Here I try to find, out of 12 crystals that contain nitrogen, one whose band gap is 2.491 eV within 0.100 eV. Each candidate is calculated separately with PBEsol in VASP 6.6.1.

From earlier calculations, I already have the mean nearest-neighbour distance for every candidate:

| candidate | mean nearest-neighbour distance (Å) |
|---|---|
| Hf2Ti2CN3 (R-3m) | 2.1827 |
| Ta4N (Pm-3m) | 2.3017 |
| HfVN2 (P-6) | 2.0269 |
| Al3Ga2P4N (Imm2) | 2.2003 |
| YSc2In2N5 (Amm2) | 2.2674 |
| TiZnN2 (I-42d) | 1.9459 |
| Al2In3BN6 (Cm) | 1.8476 |
| Sc3AlN4 (P-43m) | 1.9972 |
| Zn2GaPN4 (I-4) | 1.7867 |
| Zr3Ti2N5 (I4/mmm) | 2.1750 |
| Zr5HfN6O3 (Cm) | 2.1206 |
| Al2B3N5 (C2) | 1.6407 |

I chose candidates with this in mind: among crystals that contain nitrogen, earlier results show that the band gap is mostly smaller where the mean nearest-neighbour distance is larger. I start with HfVN2, whose band gap comes out at 0.000 eV. Since the value is below the target, I choose Al2B3N5, whose mean nearest-neighbour distance is smaller at 1.6407 Å. Its result is 3.159 eV. Drawing a straight line through the last two results, I expect the target at a mean nearest-neighbour distance of about 1.7224 Å. Zn2GaPN4, with 1.7867 Å, is nearest and gives 2.452 eV. This is the crystal I was looking for.